### Finding the biaxial strain in the (0001) plane that gives AlH3 (R-3c) a chosen phonon-limited electron mobility at 300 K in the strained plane

We want to know at which biaxial strain in the (0001) plane the phonon-limited electron mobility at 300 K in the strained plane of AlH3 (R-3c) comes to 463 cm²/(V s), allowing a deviation of 3 cm²/(V s). Calculations with PBEsol in Quantum ESPRESSO 7.5 give the answer. The mobility also draws on other calculations: HSE06 bands from VASP, and GGA electron–phonon couplings from Quantum ESPRESSO. You may choose only among -0.75, 0, +0.75 and +1.5 %, since no other settings can be run.

The first run, at -0.75 %, gives 442 cm²/(V s). The first run was made at an extreme setting, and the result was below the target. This leaves settings on one side only. We therefore try 0 % next and obtain 464 cm²/(V s). With this result close enough to 463 cm²/(V s), the search ends after two runs. An interpolation between the runs places the exact value of 463 cm²/(V s) near -0.034 %.